### Locating the biaxial strain in the (110) plane at which V6SnSb (Pm-3) attains a given in-plane stress

The aim of this series is to determine at which biaxial strain in the (110) plane the in-plane stress of V6SnSb (Pm-3) reaches 2.32 GPa, within 0.50 GPa. Calculations with PBE in VASP are used to answer this. The available settings are limited to -2, -1, +1 and +2 %, and calculations at intermediate values are not possible.

The initial run was made at -1 % and produced -2.54 GPa.

Because more stretching needs more tensile stress, a value that is too low indicates which side of the range to pursue. The run at +1 % was chosen on that basis and yields 2.24 GPa. This value agrees with the target of 2.32 GPa within the tolerance, and the search ends here.